To find the biaxial strain in the (0001) plane at which Zn2In2O5 (P6_3/mmc) has a band gap of 0.65 eV, within 0.01 eV, a series of PBEsol+D3 calculations was run in SIESTA. Only the settings 0, +1, +2 and +3 % were available for the runs.

At 0 %, the first calculation gives a value of 0.85 eV. The opening run sat at one end of the available settings, and the value it produced was too high. The remaining candidates all lie on one side, so +1 % comes next. Its result is 0.81 eV. The last step went in the right direction but not far enough, so the next run is at +2 %, further on. It gives 0.75 eV. A linear estimate from the last two results places the target near +3.7 %, so the next run is at +3 %, the closest available setting. It yields 0.65 eV. This meets the target of 0.65 eV within the tolerance, so the search stops after four runs.